Searching crystals that contain selenium for a given longitudinal speed of sound

Calculations with PET-OMAD-S in UPET are run on 9 crystals that contain selenium in turn. The aim is a longitudinal speed of sound of 4.19 km/s. The tolerance is 0.05 km/s.

Earlier calculations provide the starting data. The table lists the volume per atom for each candidate.

| candidate | structure | volume per atom (Å³) |
|---|---|---|
| Mg5TeSe4 | I-4m2 | 27.477 |
| Cd2HgTe2Se | I-4m2 | 32.243 |
| NaLiSe | P4/nmm | 19.730 |
| ZnCuAgSiSe4 | I-4 | 22.107 |
| Tl2Bi2Te3Se | Cm | 32.295 |
| Na2In2Se3S | Cm | 23.045 |
| Pb2SeS | Imma | 27.080 |
| Ge4Te2SeS | C2/m | 22.916 |
| Zn4SeS3 | P-43m | 19.969 |

Earlier results for crystals that contain selenium show that those with a larger volume per atom mostly have a lower longitudinal speed of sound. This guides the choice of candidates.

1. Candidate one is Zn4SeS3. It yields 5.03 km/s.
2. The result lies above the target. The search moves to a larger volume per atom. The next candidate is Pb2SeS, with 27.080 Å³. It yields 3.19 km/s.
3. From the two latest results, a linear estimate puts the target at a volume per atom of 23.215 Å³. The next candidate is Na2In2Se3S, whose volume per atom is 23.045 Å³. The calculation gives 3.90 km/s.
4. A linear estimate from the last two results points to a volume per atom of about 21.397 Å³. The closest remaining candidate is ZnCuAgSiSe4, with 22.107 Å³. Its result is 4.21 km/s.

This is the crystal the search was looking for. It was found after four runs.